An ionisation energy of 3.7 eV, within 0.1 eV, is the target. The 12 candidates are films that contain calcium, and each is calculated individually with HSE06 in VASP 6.6.1. Structural relaxation preceded these calculations and was done with PBEsol. For each candidate, the band gap is available from earlier calculations. The table that follows gives these values.

```
candidate	crystal structure	film	band gap (eV)
SrCaAl4Si4(11-20)	–	8 Å, Sr at the surface	0.704
CaMgTe2(110)	–	9 Å, Mg at the surface	1.622
CaTiO3(001)	Pnma	8.0 Å	3.832
Rb2CaH3F(001)	–	15 Å, F at the surface	3.721
CaCd2As2(11-20)	P-3m1	8.7 Å	1.069
SrCaPBr(110)	P4/mmm	12.3 Å	1.181
CaTe(001)	rock salt	18.9 Å	2.411
Ca3AsN(001)	Pnma	13.3 Å	0.951
Ca2MgO3(001)	–	14 Å, Mg at the surface	4.372
Rb2CaH3Cl(001)	–	15 Å, Cl at the surface	4.767
Sr2Ca2H7F(010)	–	14 Å, F at the surface	3.462
CaCdAsBr(11-20)	P-6m2	9.6 Å	2.179
```

Earlier results for films that contain calcium show that those with a larger band gap mostly have a higher ionisation energy. This guides the choice of candidates. The first candidate, CaCdAsBr(11-20), gives 4.9 eV. The result is above the target. The next candidate, SrCaAl4Si4(11-20), has a smaller band gap of 0.704 eV and gives 3.6 eV. The result meets the target of 3.7 eV within the tolerance. This crystal is the one sought, and the search ends after two runs.